Target: volume per atom of 11.76 Å³ for ScTaO4 (Cmmm), within 0.03 Å³. Setting to vary: biaxial strain in the (001) plane. Calculations with MACE-MPA-0 in MACE. Settings are limited to -3.6, -2.4, -1.2 and 0 %. Other values cannot be run.

First calculation at 0 % gives 12.17 Å³. So far the value is too high. We know that stretching a crystal usually gives it more volume. That points to -1.2 %, which gives 11.96 Å³. From a straight line through the last two results: about -2.3 %. Nearest setting, -2.4 %, gives 11.76 Å³. Close enough to 11.76 Å³. Search done after three runs.